The task: among 10 crystals of space group R3, find one whose band gap is 3.9 eV, within 0.2 eV. We run HSE06 in VASP for one crystal at a time. Before these calculations, the structures had been relaxed with PBE. We do not need to calculate the mean atomic mass. It is known for all candidates:

<table>
<tr><th>candidate</th><th>mean atomic mass (u)</th></tr>
<tr><td>La2AlGaSe6</td><td>84.8</td></tr>
<tr><td>Mg4Ti2SiGeO12</td><td>24.3</td></tr>
<tr><td>NaLiTa2O6</td><td>48.8</td></tr>
<tr><td>Ga3InO6</td><td>42.0</td></tr>
<tr><td>Ti2AgSbO6</td><td>42.1</td></tr>
<tr><td>MnSnTe3</td><td>111.3</td></tr>
<tr><td>MnSnS3</td><td>54.0</td></tr>
<tr><td>MnSnSe3</td><td>82.1</td></tr>
<tr><td>Li2NbVO6</td><td>25.4</td></tr>
<tr><td>LaYScSbO6</td><td>49.1</td></tr>
</table>

We can lean on earlier results for crystals of space group R3. In those, crystals with a higher mean atomic mass mostly had a smaller band gap. The choice follows this trend.

The first candidate is MnSnS3. Its band gap comes out as 0.0 eV. We are below the target. So we look for a lower mean atomic mass. Mg4Ti2SiGeO12, at 24.3 u, gives 4.9 eV. From the last two results, a straight line points to a mean atomic mass of roughly 30.4 u. We take Li2NbVO6, with 25.4 u, as the closest. It gives 3.9 eV. That is close enough to 3.9 eV. This crystal is the one we wanted.